We search 11 crystals of space group Fddd for a density of 2.99 g/cm³. The tolerance is 0.20 g/cm³. Candidates are calculated one at a time with PET-OMat-S in UPET 0.3.1. The mean atomic mass is available for all candidates:

```
candidate  mean atomic mass (u)
NbSi2                     49.69
TiSi2                     34.68
K2LiVS4                   33.04
VPdPt                    117.48
In2Co                     96.19
Na2SeO4                   26.99
Cs2LiVS4                  56.49
K2TaAgS4                  61.91
HfSi2                     78.22
NbAl2                     48.96
TaSi2                     79.04
```

The trend holds within crystals of space group Fddd. Earlier results link a higher mean atomic mass to a higher density in most cases. So the mean atomic mass guides the choice. The first candidate is HfSi2. Its density comes out as 7.98 g/cm³. The last result is too high. So the next candidate has a lower mean atomic mass: TiSi2, at 34.68 u. It gives 4.07 g/cm³. We are above the target. We pick a crystal with a lower mean atomic mass. That is Na2SeO4, with 26.99 u, and it gives 3.07 g/cm³. This is the crystal we were looking for. Its result matches the target, 2.99 g/cm³.